The goal is to find, among 10 crystals of space group I-42m, a crystal whose formation energy is -1.301 eV/atom to within 0.100 eV/atom. The formation energy was computed with SevenNet-l3i5 in SevenNet 0.13.0, candidate by candidate.

For each candidate, the volume per atom is already available from earlier calculations:

| candidate | volume per atom (Å³) |
|---|---|
| NaLaZr2O6 | 13.99 |
| La4Mn3FeSi4 | 20.18 |
| TlAg2AsO4 | 16.81 |
| NaScTi2O6 | 10.90 |
| LaLuAl2O6 | 10.58 |
| Rb3NbO8 | 17.87 |
| LaLuIn2O6 | 13.74 |
| LaLuGa2O6 | 11.50 |
| AlIn3P4 | 25.06 |
| Sc2ZrPbO6 | 12.87 |

For crystals of space group I-42m, earlier results suggest that those with a larger volume per atom mostly have a higher formation energy too. That helps narrow down which candidate to try.

First up: Sc2ZrPbO6, with a formation energy of -2.783 eV/atom.

Since the result is below the target, I picked a crystal with a larger volume per atom, Rb3NbO8 with 17.87 Å³, and got -1.353 eV/atom.

This one meets the target of -1.301 eV/atom, so the search ends here after two runs.